# Screening crystals that contain sulfur by transverse speed of sound

Among 13 crystals that contain sulfur, I looked for one with a transverse speed of sound of 2.99 km/s, within 0.08 km/s, calculating one at a time with PET-OMAD-S in UPET 0.3.1. For guidance I had the mean atomic mass of all candidates already, as in this table.

```
candidate,mean atomic mass (u)
MgSO4 (Cmcm),20
Mg6Te3Se2S (P-62m),60
Zn3TeS2 (I-4m2),65
Sr2TeS (P4/mmm),84
NaTiS2 (R-3m),34
Zn2Pb2Te3S (Pm),120
ZnIn4As4S (R3m),86
AgHgPS3 (Cc),73
Sn2Pb2Se3S (I4/mmm),115
KYS2 (R-3m),48
ZrHfTi2S8 (C2/m),52
Na2Mg3P2S (P4/mmm),27
CuAgHgSnS4 (I-4),77
```

Earlier results for crystals that contain sulfur show that those with a higher mean atomic mass mostly have a lower transverse speed of sound, so I used that to guide the choice.

First up was CuAgHgSnS4, with a result of 1.66 km/s. To bring the value up, I chose Na2Mg3P2S, with a lower mean atomic mass of 27 u, and it gave 3.55 km/s. A linear estimate from the last two results gives a mean atomic mass of about 42 u. The nearest candidate still left was KYS2 (48 u), which gave 3.01 km/s. So the answer is KYS2, at 3.01 km/s. It took three runs.